Among 12 crystals that contain gallium, which one reaches a minimum direct gap of 0.88 eV, within 0.05 eV? Candidates are calculated one by one with WC in Elk. All calculations start from structures already relaxed with PBEsol. The table lists the known mean atomic mass for each candidate.

```json
[
  {"candidate": "AlGa2AsP2 (P3m1)", "mean atomic mass (u)": 51},
  {"candidate": "GaP (zinc blende)", "mean atomic mass (u)": 50},
  {"candidate": "Al2GaInP4 (P3m1)", "mean atomic mass (u)": 45},
  {"candidate": "Al2GaSb3 (P3m1)", "mean atomic mass (u)": 81},
  {"candidate": "GaN (zinc blende)", "mean atomic mass (u)": 42},
  {"candidate": "GaInP2 (P-4m2)", "mean atomic mass (u)": 62},
  {"candidate": "Al2GaAs2P (P3m1)", "mean atomic mass (u)": 51},
  {"candidate": "GaAlN2 (P3m1)", "mean atomic mass (u)": 31},
  {"candidate": "GaPb2SbO6 (P4/mmm)", "mean atomic mass (u)": 70},
  {"candidate": "ScAlGaN3 (P3m1)", "mean atomic mass (u)": 31},
  {"candidate": "GaP (R-3m)", "mean atomic mass (u)": 50},
  {"candidate": "Ga2AsP (P-4m2)", "mean atomic mass (u)": 61}
]
```

To pick the next candidate, it helps that earlier results for crystals that contain gallium show the minimum direct gap mostly falling as the mean atomic mass rises: a higher mean atomic mass tends to mean a smaller minimum direct gap. The first candidate is Al2GaAs2P, and its minimum direct gap comes out as 1.28 eV. Since the result is above the target, I picked Ga2AsP, with a higher mean atomic mass of 61 u, and got 0.99 eV. Drawing a straight line through the last two points, the target sits near a mean atomic mass of 65 u. The closest remaining candidate is GaInP2 at 62 u, which gives 0.86 eV. This crystal matches 0.88 eV within tolerance, which ends the search.